The question is which biaxial strain in the (010) plane brings the volume per atom of Ni6Pd (Immm) to 11.60 Å³, within 0.01 Å³. Calculations with PET-OMat-S in UPET 0.3.1 answer it. The available settings are -0.8, 0, +0.8 and +1.6 %. No others can be run.

Run one is at 0 %. It gives 11.49 Å³. So far the result is too low. Since stretching a crystal usually gives it more volume, the next setting is +0.8 %. It gave 11.55 Å³. A straight line through the last two runs reaches the target near +1.47 %. The nearest available setting is +1.6 %. It gives 11.60 Å³. This is close enough to 11.60 Å³. The search is complete.